We searched 11 crystals that contain barium for one with a Debye temperature of 245.8 K, within 10.0 K. Each candidate was calculated in turn with PBEsol in the unnamed code.

The known mean atomic mass of every candidate is listed below.

| candidate | structure | mean atomic mass (u) |
|---|---|---|
| Ba2Na3SrP3 | Amm2 | 58 |
| Ba4CaO5 | I4/m | 67 |
| BaCaH4 | Pmn2_1 | 30 |
| Ba2LaTaO6 | C2/m | 69 |
| Ba2Fe2H2Se2O | I4/mmm | 62 |
| BaCuGe3 | Fmm2 | 84 |
| Ba2CaTi3O9 | Cmmm | 40 |
| BaAgAs | P6_3/mmc | 107 |
| Ba2TiMoO6 | Fm-3m | 51 |
| BaSrCa2Sb2O | Imm2 | 81 |
| BaAuSi2Ge | I4mm | 93 |

Among crystals that contain barium, a higher mean atomic mass mostly goes with a lower Debye temperature, according to earlier results. This trend guided the search. The first candidate is Ba2CaTi3O9. Its Debye temperature is 626.8 K. The value is too high. The next candidate, BaAuSi2Ge, has a higher mean atomic mass of 93 u and gives 295.8 K. A straight line through the last two results puts the target at a mean atomic mass of about 101 u. Of the remaining candidates, BaAgAs comes nearest (107 u). It gives 245.3 K. This is the crystal that was sought.